### A target defect formation energy among hydrogen interstitials

The target is a defect formation energy of 1.5 eV, with a tolerance of 0.1 eV, among 9 hydrogen interstitials. Each candidate is calculated in turn with SevenNet-0+D3(BJ) in SevenNet 0.13.0. Earlier calculations give the maximum shift of a host atom for every candidate, as listed here.

| candidate | crystal structure | defect | max. shift of a host atom (Å) |
|---|---|---|---|
| Cs2SnCl6 | Fm-3m | H interstitial, cell of 37 atoms | 0.527 |
| HfO2 | P2_1/c | H interstitial, cell of 25 atoms | 0.186 |
| HfGe2SnO8 | Cmm2 | H interstitial, cell of 25 atoms | 0.289 |
| K4PtGeF12 | P-3m1 | H interstitial, cell of 37 atoms | 0.541 |
| NaTeH6O6F | R3 | H interstitial, cell of 31 atoms | 0.658 |
| BiSCl | Pnma | H interstitial, cell of 25 atoms | 0.393 |
| GaInSb2 | P3m1 | H interstitial, cell of 37 atoms | 0.633 |
| Ge3N4 | P6_3/m | H interstitial, cell of 29 atoms | 0.289 |
| SrHfO3 | Pnma | H interstitial, cell of 41 atoms | 0.145 |

For hydrogen interstitials, earlier results suggest that the defect formation energy is mostly lower where the maximum shift of a host atom is larger. Candidates are chosen with this in mind.

Starting with the H interstitial in SrHfO3, the calculation gives 1.8 eV.

Since the value is above the target, a candidate with a larger maximum shift of a host atom is chosen: the H interstitial in HfO2, at 0.186 Å. Its result is 1.5 eV.

That makes it the crystal sought, and the search stops after two runs.